## A hunt through crystals that contain yttrium for a given volume per atom

Can one of 12 crystals that contain yttrium reach a volume per atom of 30.917 Å³? A match within 0.500 Å³ counts. We test candidates one after another with PBE, run in VASP. The table below gives the mean atomic mass of each candidate, which is known in advance.

| candidate | mean atomic mass (u) |
|---|---|
| CaY6Ag (P-6m2) | 85.2 |
| YScAl2O6 (I-42m) | 28.4 |
| YIn2Co9 (P4/mbm) | 70.7 |
| YAl2BN4 (P3m1) | 26.2 |
| Y3NiB4 (Immm) | 46.1 |
| YMn2O4 (I4_1/a) | 37.5 |
| YAlN2 (P3m1) | 36.0 |
| Li6LaYBi4 (P2/m) | 92.1 |
| Y16Zn3AlNi4 (R3m) | 78.3 |
| Y4PSe3 (Pm-3m) | 77.9 |
| YGa6Co6 (Immm) | 66.2 |
| NaY2Zn8In (Pmm2) | 69.9 |

Earlier results give a useful hint, at least for crystals that contain yttrium. The mean atomic masses and volumes per atom mostly move together. So a candidate with a higher mean atomic mass likely has a larger volume per atom.

Y4PSe3 comes first. It gives 23.619 Å³.

To bring the value up, we need a higher mean atomic mass. CaY6Ag has 85.2 u and gives 30.948 Å³.

This crystal is the one that was sought, and the search stops.